I looked for a crystal among 15 crystals of three elements with a maximum zone-centre phonon frequency without LO shift of 334.92 cm⁻¹ within 10.00 cm⁻¹, calculating one candidate at a time with PBEsol in VASP. Previous calculations provide the volume per atom for all candidates, as follows:

| candidate | volume per atom (Å³) |
|---|---|
| Cs2PtS2 (Immm) | 27.96 |
| Al2CuPd (P-3m1) | 15.73 |
| K2AgI3 (P-3m1) | 36.39 |
| Na2ZnSe2 (Ibam) | 23.30 |
| MgZn5O6 (R3) | 11.86 |
| LiSbS2 (P-3m1) | 20.04 |
| Si7Ge8Sn (P-4m2) | 22.04 |
| Mn2MoSi (Heusler) | 11.72 |
| RbLaS2 (R-3m) | 29.72 |
| AlPtMo6 (Pm-3) | 15.08 |
| NaGaTe2 (I-42d) | 33.08 |
| ZnCdO2 (P4/mmm) | 11.60 |
| Al4CoRh (P4/mmm) | 15.58 |
| SrMg2N2 (P4mm) | 16.21 |
| Sr2CaSe3 (P-3m1) | 28.33 |

Earlier results for crystals of three elements point to a rule that holds for most of them: a larger volume per atom goes with a lower maximum zone-centre phonon frequency without LO shift. The candidates were picked on that basis.

For Al2CuPd, the first candidate, the result is 276.43 cm⁻¹. That is too low, so the next candidate has a smaller volume per atom: MgZn5O6, at 11.86 Å³. It gives 536.46 cm⁻¹. The last two results give a linear estimate of about 14.86 Å³ for the volume per atom. Among the remaining candidates, AlPtMo6 is nearest at 15.08 Å³. It gives 337.64 cm⁻¹. So this crystal is the one that was wanted, and no further candidates need to be checked.